The question is which pressure gives BaS (rock salt) a density of 4.67 g/cm³, to within 0.02 g/cm³, and it is answered by PBEsol calculations in Quantum ESPRESSO. Calculations are available only at 0, 1.5, 3 and 6 GPa, so the answer has to be chosen from among these settings.

The first run, at 0 GPa, gives 4.41 g/cm³.

As the value we have is too low, we use the fact that pressure raises the density to decide where to go next. This points to 1.5 GPa, for which the calculation gives 4.54 g/cm³.

On a straight line through the last two points, the target lies at about 3.0 GPa. The closest setting we can use is 3 GPa, and there the result is 4.67 g/cm³.

That is close enough to the target, and the search is complete after three runs.